### Screening crystals that contain aluminium by bulk modulus

Calculations with PBEsol in the unnamed code are used, one candidate at a time, to find which of 14 crystals that contain aluminium reaches a bulk modulus of 61 GPa, allowing 6 GPa. The following table gives, for each candidate, the formation energy obtained in earlier calculations.

| candidate | structure | formation energy (eV/atom) |
|---|---|---|
| Al3InSb3As | Pm | -0.14 |
| AlGaCu2Te4 | I-4 | -0.26 |
| Al3AsP2 | Cc | -0.53 |
| NbAlO4 | Pbcn | -2.88 |
| Sc3AlCu2 | P4/mmm | -0.34 |
| ScAlIn2O6 | P-6m2 | -2.43 |
| TiAlAg2 | P4/mmm | -0.06 |
| Al2NiPt | Heusler | -0.83 |
| AlGaO3 | R-3c | -2.42 |
| Ti3AlGe | Pm-3m | 0.25 |
| Al3InSbAs3 | Cm | -0.28 |
| Y2ScAlO6 | P-6m2 | -3.46 |
| Hf3AlC | Cmcm | -0.63 |
| AlP | wurtzite | -0.58 |

Earlier results for crystals that contain aluminium show that those with a higher formation energy mostly have a lower bulk modulus, and this guides the choice of candidates. The search opens with AlP, for which the result is 87 GPa. Since the result lies above the target, the next candidate should have a higher formation energy. The crystal Al3InSb3As, with -0.14 eV/atom, gives 54 GPa. A straight line through the last two results puts the target at a formation energy of about -0.23 eV/atom. Of the candidates left, AlGaCu2Te4 comes nearest, at -0.26 eV/atom, and gives 57 GPa. With this the result falls inside the tolerance, which identifies the crystal that was looked for.